The share of Cd replaced by Zn needed for a chosen maximum zone-centre vibration frequency in CdCN2 (R-3m)

The question is at which share of Cd replaced by Zn the maximum zone-centre vibration frequency of CdCN2 (R-3m) reaches 2023.71 cm⁻¹, within 1.00 cm⁻¹. We answer it with PBEsol calculations in the unnamed plane-wave code. The settings we can actually compute are 0, 33.3, 66.7 and 100 %, and no others.

The first run, at 100 %, gives 2047.86 cm⁻¹. The first run used an end of the available range and gave a value above the target. Only settings on one side remain, so 33.3 % is run next. It gives 2024.07 cm⁻¹. That is inside the tolerance. No further runs are needed.